The question is at which pressure the maximum zone-centre phonon frequency without LO shift of Ba2ZrTiO6 (Fm-3m) reaches 810 cm⁻¹, within 6 cm⁻¹. I answered it with calculations using PBE in Quantum ESPRESSO 7.5. As for the grid, it covers 0, 5, 10 and 20 GPa and nothing in between, since no other settings could be run.

I began at 0 GPa and got 744 cm⁻¹. With the first run at the end of the range already too low, the search could only move one way. Running 10 GPa gave 812 cm⁻¹. With that, the target is met within tolerance and no further runs are needed. To hit 810 cm⁻¹ exactly, interpolation between runs suggests about 9.71 GPa.